We sought, among 9 crystals of the NiAs type, a crystal with a basal-plane phonon-limited resistivity at 300 K of 6 μΩ cm, within 1 μΩ cm. The basal-plane phonon-limited resistivity at 300 K was calculated for one candidate at a time with r2SCAN in the unnamed plane-wave code.

The following table lists, for each candidate, the Drude plasma energy established in earlier calculations.

\begin{tabular}{lr}
\hline
candidate & Drude plasma energy (eV) \\
\hline
PtSn & 7.434 \\
NiSb & 6.417 \\
NiSn & 7.139 \\
NbC & 5.425 \\
NiSe & 4.993 \\
PdTe & 5.645 \\
PtSb & 6.485 \\
PdSn & 7.329 \\
ZnCu & 9.195 \\
\hline
\end{tabular}

For crystals of the NiAs type, earlier calculations indicate that the basal-plane phonon-limited resistivity at 300 K is mostly lower where the Drude plasma energy is higher. This relation informed the order in which candidates were examined.

We began with PdTe, obtaining a basal-plane phonon-limited resistivity at 300 K of 32 μΩ cm. Being above the target, this result points to a higher Drude plasma energy. PtSn, with 7.434 eV, was therefore calculated next and gives 6 μΩ cm. Its value matches the target of 6 μΩ cm within the tolerance, so this is the crystal being looked for.